## Identification of a crystal with a given mean nearest-neighbour distance among crystals of space group Pmm2

The question considered here is which of 10 crystals of space group Pmm2 has a mean nearest-neighbour distance of 2.69 Å, within 0.03 Å. The mean nearest-neighbour distance is calculated for one candidate at a time with PBE+D4 in CP2K.

Known in advance for all candidates is the mean atomic mass, as listed here:

```
candidate     mean atomic mass (u)
CdHgTeS                        118
Cd2Hg2Te2SeS                   124
ZnCdTeSe                        96
In6Sb3AsP2                      99
AlB3As4                         45
AlB3P4                          23
AlInSbAs                        85
GaInSbAs                        95
AlB3N4                          14
Al4SbAs2P                       51
```

Among crystals of space group Pmm2, a higher mean atomic mass has generally gone together with a larger mean nearest-neighbour distance in earlier results, and the search makes use of this.

For Al4SbAs2P, the first candidate, the calculation yields 2.44 Å. A higher mean atomic mass is called for, as the last value was too low. For AlInSbAs, with a mean atomic mass of 85 u, the calculation gives 2.59 Å. According to a linear estimate, a mean atomic mass of approximately 108 u should meet the target. The nearest of the remaining crystals is In6Sb3AsP2, whose mean atomic mass is 99 u, and the calculation gives 2.69 Å. This value agrees with the target of 2.69 Å within the tolerance, so this crystal is the one sought.